At which strain along [0001] under uniaxial stress does Hf3TiW8 (R3m) attain a transverse strain of 0.220 %, to within 0.050 %? This was determined from PBE calculations performed with VASP. Calculations are available only at the following settings: -1.6, -0.8, +0.8 and +1.6 %.

We began at +1.6 %, which yields -0.458 %.

It is known that a crystal that is stretched in one direction usually shrinks across it. As the value so far was too low, the search moved to +0.8 %, where the result was -0.233 %.

A straight line through the last two runs reaches the target at about -0.81 %. The nearest available setting, -0.8 %, gives 0.242 %.

The tolerance is thus satisfied, and the search terminates after three runs.